Selecting among crystals that contain silicon by minimum direct gap

The question is which of 16 crystals that contain silicon has a minimum direct gap of 5.4 eV, within 0.2 eV. The minimum direct gap is calculated with HSE06@PBE in GPAW, for one candidate at a time. Before these calculations, the structures were relaxed with LDA. The table below lists the mean atomic mass of each candidate. These values are already known.

```
candidate   structure  mean atomic mass (u)
SiO2           P3_221                  20.0
In2Cd3SiO8         Cm                  51.6
Ge2SiN4            Pm                  32.8
Ag2SiTeO6          R3                  46.7
Si5GeN8           I-4                  23.2
Si5Sn            C2/m                  43.2
SiGe2SnO8        C2/m                  35.0
In2Si2O7         C2/m                  36.2
HfSiGeSnO8      I-4m2                  43.8
SiGeO4           P2_1                  27.5
Zr2SiGeO8         I-4                  34.3
MgSiP2         Pna2_1                  28.6
ZrSiO4           Cmmm                  30.6
SiGeN2O            Cc                  28.9
ZrSiO4         I4_1md                  30.6
SiC              R-3m                  20.0
```

For crystals that contain silicon, a higher mean atomic mass mostly goes with a smaller minimum direct gap. The search uses this as a guide. The first calculation is for ZrSiO4 (Cmmm). Its minimum direct gap is 3.4 eV. Since this is too low, SiO2 is chosen next. Its mean atomic mass, 20.0 u, is lower. It gives 8.1 eV. A straight line through the last two results puts the target at a mean atomic mass of about 26.1 u. Of the candidates left, SiGeO4 comes nearest, at 27.5 u. It gives 6.3 eV. This lies above the target. A crystal with a higher mean atomic mass is tried next: SiGeN2O, at 28.9 u. The result is 5.5 eV. This crystal is the one sought. The search took four runs.